**Search among crystals that contain aluminium for a target density of states near the Fermi level**

To find which of 12 crystals that contain aluminium has a density of states near the Fermi level of 0.25 states/eV per atom within 0.02 states/eV per atom, I calculated the candidates one by one with r2SCAN in VASP. The crystal structures had been relaxed with LDA before these calculations. Each candidate's mean atomic mass is known in advance, as shown in the table below.

\begin{tabular}{lr}
\hline
candidate & mean atomic mass (u) \\
\hline
Al2CuAg (P4mm) & 56.3 \\
SrAl2Ag2 (I4/mmm) & 71.5 \\
Al2Ni4BiSb (Pm) & 77.4 \\
TiTaAl6 (Cmmm) & 48.8 \\
Al3InC3 (P-6m2) & 33.1 \\
Al6NiRu (P-6m2) & 40.2 \\
Mg5Al3 (C2) & 25.3 \\
AlCo2Pb2 (P-3m1) & 111.8 \\
RbYAl8 (C2/m) & 39.0 \\
KYAl8 (C2/m) & 34.4 \\
Al2CoRu (P2\_1) & 53.5 \\
La2AlRuO6 (Fm-3m) & 50.2 \\
\hline
\end{tabular}

To choose among the candidates, I relied on earlier results for crystals that contain aluminium: in these, the density of states near the Fermi level is mostly higher where the mean atomic mass is higher.

For the first candidate, Al6NiRu, the calculation gives 0.31 states/eV per atom. Because this is too high, I picked Al3InC3 next, with a lower mean atomic mass (33.1 u). The calculation yields 0.21 states/eV per atom. From a linear estimate based on the last two results, the target corresponds to a mean atomic mass near 35.9 u. The closest remaining candidate is KYAl8, with 34.4 u. Its result is 0.24 states/eV per atom. The search therefore ends here, with this crystal as the one sought.